The task is to find the biaxial strain in the (11-20) plane at which AlN (wurtzite) has a band gap of 4.53 eV, give or take 0.01 eV. We use LDA in GPAW and try one setting after another. Only -2.25, -1.5, -0.75 and 0 % are available as settings for the runs, and any answer must be chosen from among them.

We begin with a first run at 0 %, which gives 4.41 eV. Since the first run sat at the edge of the available settings and its value was too low, all remaining candidates lie on one side. Of these, -0.75 % comes next, and it gives 4.46 eV. A straight line through the last two runs reaches the target at about -1.80 %. The nearest setting available is -1.5 %, and it gives 4.50 eV. Using a straight line through the last two points, we estimate that the target lies at about -2.06 %. The run at -2.25 %, the nearest available setting, yields 4.53 eV. The result lies within the tolerance, which means the search is finished. Reaching 4.53 eV took four runs.